Calculations with PET-MAD-S 1.6, done in UPET, are used to find the share of Pt replaced by Ag at which the lattice parameter c of CuPt (R-3m) comes to 12.6750 Å, within a tolerance of 0.0010 Å. For reference, the available settings are 0, 6.25, 12.5 and 25 %, and no others.

We begin at 0 %, which gives 12.6997 Å. A value above the target at the outermost setting leaves settings on one side only. The next, 6.25 %, yields 12.6981 Å. Continuing in the same direction, the next run is at 12.5 %, with a result of 12.6877 Å. A linear estimate from the last two runs puts the target near 20.1 %. The closest setting that can be used is 25 %, and it gives 12.6753 Å. This lies within the tolerance, so the search ends after four runs.